The aim is to find the share of Ba replaced by Sr at which the lattice parameter a of RbKBa6 (P-6m2) reaches 9.2442 Å, within 0.0200 Å. This is determined by calculations with r2SCAN in the unnamed plane-wave code. The set of admissible settings is restricted to 0, 16.7, 50, 83.3 and 100 %.

A first calculation is carried out at 100 %. It gives 8.8872 Å.

At the extreme setting used first, the computed value is too low. The remaining settings lie on a single side, and 83.3 % is taken next. It gives 8.9357 Å.

Since the previous step moved toward the target without reaching it, the setting is advanced to 16.7 %, where the result is 9.1941 Å.

From the last two points, a linear estimate puts the target at roughly 4 %. Using 0 %, the nearest available setting, the calculation gives 9.2460 Å.

As this lies within the tolerance, the search terminates here.